Search over strain along [0001] under uniaxial stress for a target volume per atom of NaScF4 (R-3m)

Calculations with PBE in VASP were used to find at which strain along [0001] under uniaxial stress the volume per atom of NaScF4 (R-3m) came to 12.723 Å³, within 0.010 Å³. No runs were possible at settings other than 0, +0.8, +1.6 and +2.4 %.

The search began at 0 %, which gave 12.666 Å³.
The value so far was too low. Since stretching a crystal usually gives it more volume, the next run used +0.8 %, which gave 12.729 Å³.
The result matched the target of 12.723 Å³ within the tolerance, and no further runs were made.